We want to find the shear strain between [001] and [110] at which the band gap of SrS (rock salt) reaches 4.75 eV, within 0.01 eV. To answer this, we run GLLB-SC calculations in GPAW 26.7.0. We take the crystal structures as relaxed earlier with PBEsol. Only the following settings can be computed: 0, +1.5, +3 and +4.5 %.

Our starting point is 0 %. There the result is 4.85 eV. Too high at the first, end-of-range setting. That leaves settings on one side only. The next, +3 %, gives 4.75 eV. That lies close enough to the target of 4.75 eV, and the search is complete after two runs.